At which strain along [100] under uniaxial stress does the density of Au3PdSn4 (P2/m) equal 10.53 g/cm³, within 0.01 g/cm³? PET-OMat-S calculations in UPET are used to answer this. Runs are available at -2, -1, 0, +1 and +2 % and at no intermediate or further settings.

The first calculation is done at 0 % and gives 10.56 g/cm³. Because stretching a crystal usually lowers its density, a value that is too high indicates which side to search. The next setting was +1 %, and the result was 10.53 g/cm³. Since this is close enough to 10.53 g/cm³, the search is complete.